We look among 14 crystals that contain cadmium for a mean nearest-neighbour distance of 2.130 Å within 0.030 Å, calculating one candidate after another with PET-OMat-S+D3(BJ) in UPET. Already available for all candidates is the mean atomic mass:

```
candidate,mean atomic mass (u)
MnZnCdS3 (Imm2),54.82
RbCdP (P4/nmm),76.28
Cd2As3P (C2),80.09
ZnCd6S7 (I-4m2),68.88
MgZn2CdSe4 (P3m1),72.92
Cd4SeS3 (P-43m),78.10
Mg2CdO3 (Immm),34.84
CdP4 (P2_1/c),47.26
Zn3CdTe2S2 (P3m1),78.48
CdCu2SiTe4 (Ama2),97.25
CsCdBr3 (cubic perovskite),97.01
MgCd5SeS5 (Cm),68.80
Mg4ZnCdAs4 (Pm),57.47
ZnCdTe2 (P-4m2),108.25
```

Among crystals that contain cadmium, a higher mean atomic mass has mostly gone with a larger mean nearest-neighbour distance in earlier results, and the choice follows this.

1. The first candidate is Mg4ZnCdAs4, with a mean nearest-neighbour distance of 2.625 Å.
2. Too high, hence Mg2CdO3, with mean atomic mass 34.84 u, which is lower. It gives 2.118 Å.

So this crystal is the one sought.